# Finding the thickness of a film with (11-20) faces that gives Al2PN (R3m) a chosen mean nearest-neighbour distance

This section looks for the thickness of a film with (11-20) faces that gives Al2PN (R3m) a mean nearest-neighbour distance of 1.980 Å, allowing a tolerance of 0.001 Å. The calculations were carried out with PET-OMat-S in UPET. The calculations were limited to the settings 5.2, 6.9, 8.6 and 10.3 Å. Any answer therefore refers to one of these values rather than to a point in between.

At 10.3 Å, the first calculation gives 1.998 Å. The first run used the setting at one end of the available range, and the value it gave was too high. This meant that only the settings on one side of it were left to try, so the next run used 8.6 Å, which gave 1.994 Å. This is closer but still short of the target, so I moved further in the same direction to 6.9 Å, which gives 1.980 Å. This is close enough to 1.980 Å to meet the tolerance, and so the search ended.